### Adjusting pressure to reach a target band gap in Rb2O (antifluorite)

This entry records a search for the pressure at which Rb2O (antifluorite) has a band gap of 3.39 eV, to within 0.01 eV. All runs use G0W0@HSE06 in VASP 6.6.1. Prior to these calculations, all structures had been relaxed using HSE06. It should be recorded that runs were possible at 0, 0.5, 1, 1.5 and 2 GPa and at no other settings.

A first calculation was made at 2 GPa. It gave 3.50 eV. Because the first run was made at the extreme setting and its result was too high, the search can proceed in one direction only. The run at 1.5 GPa followed and gave 3.46 eV. A linear estimate from the last two results places the target near 0.63 GPa. The run at 0.5 GPa, the closest setting available, gave 3.30 eV. A straight line through the last two runs reaches the target at about 1.06 GPa. The nearest available setting, 1 GPa, gave 3.39 eV. This result falls within the accepted tolerance around the target of 3.39 eV. No further setting was tested.